The task is set for Ga5In3As8 (Cm). At which share of In replaced by Al does its volume per atom come to 23.53 Å³, within 0.10 Å³? Calculations with LDA in CP2K are used to answer this. Runs are possible only at 0, 33.3, 66.7 and 100 %.

The starting point is 0 %. There, 24.17 Å³ is found. Too high a value was returned by the first run. That run had been made at an extreme setting. For this reason the remaining candidates all lie on one side, and 66.7 % is taken next. The result is 22.86 Å³.

The target is placed at about 33 % by a straight line through the last two runs. The run at 33.3 %, the nearest setting, gives 23.51 Å³. This lies within the tolerance of the target. The search is finished after three runs.